I looked for a crystal among 14 crystals that contain tellurium with a density of 8.475 g/cm³ within 0.100 g/cm³, calculating one candidate at a time with rVV10 in the unnamed code. The candidates and their known mean atomic masses are as follows.

```
candidate           mean atomic mass (u)
GaGeSbTe4 (R3m)                    110.6
Sb4Te4SeS (P2/m)                   110.8
ReMo3TeS7 (P3m1)                    68.8
NbTeS (R3m)                         84.2
W3Te4S2 (P1)                       125.1
VWTe2S2 (P3m1)                      92.4
W4Te3Se3S2 (P3m1)                  118.3
MoTe2 (P6_3mc)                     117.0
MoTeSe (Pnma)                      100.8
Mo3SnTe8 (Pm)                      118.9
HfTiTe6 (Pm)                       124.0
ZrTeSe (P-3m1)                      99.3
Sc2GeSb2Te7 (P3m1)                 108.3
HfWTe2S2 (P3m1)                    113.6
```

Earlier results for crystals that contain tellurium point to a rule that holds for most of them: a higher mean atomic mass goes with a higher density. The candidates were picked on that basis. I started with HfTiTe6. Its density comes out as 7.008 g/cm³. The result is below the target, so I took W3Te4S2, with a higher mean atomic mass of 125.1 u. It gives 8.522 g/cm³. That meets the target of 8.475 g/cm³, and the search stops after two runs.